The task is to find the strain along [001] under uniaxial stress at which Cs4ZnCl6 (Im-3m) has a transverse strain of -0.80 %, to within 0.09 %. The calculations use PBEsol in GPAW 26.7.0. Only -3, -1.5, +1.5 and +3 % can be chosen as settings for a run.

The starting run at -3 % comes out at 0.97 %.

The current value is too high, and since a crystal that is stretched in one direction usually shrinks across it, we choose +1.5 % for the next run. It yields -0.42 %.

The linear estimate from the two latest results is about +2.7 %. The closest setting to that is +3 %, which gives -0.80 %.

This is close enough to -0.80 %, so the search is complete after three runs.

The table below lists every run described above, in the order in which it was made.

| strain (%) | transverse strain (%) |
|---|---|
| -3 | 0.97 |
| 1.5 | -0.42 |
| 3 | -0.80 |